Search among 11 crystals of space group P-62m for a maximum zone-centre phonon frequency without LO shift of 372 cm⁻¹, within 5 cm⁻¹. Each maximum zone-centre phonon frequency without LO shift is calculated separately, with HSE06 in the unnamed code.

Known beforehand: the mean atomic mass of every candidate.

```
candidate    mean atomic mass (u)
Ta6As5P                     124.3
Zr3Al3Cu2Pd                  65.3
Zr3Al3Cu2Rh                  65.0
Al2Pd                        53.5
Zr3Al3Cu2Pt                  75.2
TaMoSi                      101.7
Mo6As5P                      81.8
NbMoSi                       72.3
Zr3Al3NiCu2                  60.0
HfMoSi                      100.8
Al2Ir                        82.1
```

The choice rests on earlier results for crystals of space group P-62m. In these, the mean atomic mass and the maximum zone-centre phonon frequency without LO shift mostly rise together.

Start with HfMoSi. Result: 408 cm⁻¹. Since the result is too high, the next candidate has a lower mean atomic mass. This is Al2Ir, with 82.1 u. Its result: 445 cm⁻¹. The result for Al2Ir moved away from the target. This goes against the rule of thumb. So the mean atomic mass is not all that counts. The search goes on. Since the result is too high, the next candidate has a lower mean atomic mass. This is Al2Pd, with 53.5 u. Its result: 369 cm⁻¹. That is close enough to 372 cm⁻¹. This crystal is the answer.